The question addressed here is at which pressure the density of GaCuO2 (Cmc2_1) comes to 6.35 g/cm³ within 0.02 g/cm³. Calculations with PBEsol in VASP provide the answer. Runs can be carried out at 0, 2.5, 5, 7.5 and 10 GPa, and at no other setting.

The opening run is made at 0 GPa and gives 6.01 g/cm³.

Physical reasoning fixes the next step. The present value is too low, and pressure raises the density, so the search continues with 2.5 GPa, giving 6.13 g/cm³.

The last two runs, joined by a straight line, point to roughly 7.1 GPa. At 7.5 GPa, the closest setting that can be used, the result is 6.34 g/cm³.

This value lies within the tolerance of the target, so the search stops here.

The runs described above are listed below in the order in which they were performed.

\begin{tabular}{lr}
\hline
pressure (GPa) & density (g/cm³) \\
\hline
0 & 6.01 \\
2.5 & 6.13 \\
7.5 & 6.34 \\
\hline
\end{tabular}